The question here is at which pressure the band gap of N (Pa-3) reaches 6.9 eV, within 0.1 eV, and we answer it with rev-vdW-DF2 calculations in CP2K. The calculations can only be carried out at 0, 1.5, 3 and 4.5 GPa, so the answer has to come from among these settings.

At 0 GPa, the first calculation yields 7.3 eV. The first run used the setting at the very end of the range, and its result came out too high. That leaves only the settings on one side of it, so the next run used 3 GPa, which gave 6.7 eV. The linear estimate from the last two runs is about 2.0 GPa. The closest setting we can use is 1.5 GPa, which yields 6.9 eV. The result is within the tolerance, which completes the search after three runs.